For TaWSi4 (C2/m), a density of 9.396 g/cm³ is wanted, within 0.020 g/cm³. The strain along [100] under uniaxial stress that gives it is found from PBE calculations in VASP 6.6.1. Only the settings -3, -1.5, 0, +1.5 and +3 % are available for runs.

First, 0 % is tried. It gives 9.298 g/cm³. −1.5 % is chosen next. The reason is that the current value is too low and stretching a crystal usually lowers its density. The run at −1.5 % gives 9.385 g/cm³. This is within the tolerance, and the search ends.